For CoRh (C2/m), the thickness of a film with (100) faces is sought that brings the surface energy to 1.994 J/m², within 0.001 J/m², using MACE-MPA-0 calculations in MACE 0.3.16. Only the settings 4.2, 8.3, 12.5 and 16.6 Å can be computed.

At 4.2 Å, the first run yields 1.882 J/m². An extreme setting was tried first and returned a value below the target. The search continues on the one side left, with 12.5 Å, which gives 1.995 J/m². The result lies close enough to 1.994 J/m², within the tolerance, and the search is complete.